### Screening crystals of space group R-3m by maximum zone-centre phonon frequency without LO shift

Using UPET 0.3.1 with PET-OMat-S+D3(BJ), we calculate the maximum zone-centre phonon frequency without LO shift of 12 crystals of space group R-3m, one at a time, looking for a value of 847.60 cm⁻¹ within 30.00 cm⁻¹.

The following table gives the known mean atomic mass for each candidate.

```
candidate    mean atomic mass (u)
HfGe5N8                        47
MgZnSe2                        62
BaNb2Bi2O11                    57
SiGe5N8                        36
InAgCl4                        61
Sb2Te2Se                      116
K2BrCl                         48
KLaO2                          53
NaRuO2                         39
CdCl2                          61
MnBi2Te2Se2                   127
Y2In3N5                        59
```

Among crystals of space group R-3m, a higher mean atomic mass has mostly gone with a lower maximum zone-centre phonon frequency without LO shift in earlier results. This helps us decide which candidate to try.

We start with Y2In3N5. Its maximum zone-centre phonon frequency without LO shift is calculated to be 565.20 cm⁻¹. Since the value is too low, we try SiGe5N8, whose mean atomic mass is lower at 36 u. The result is 836.32 cm⁻¹. The target of 847.60 cm⁻¹ is met within the tolerance, so this is the crystal we wanted.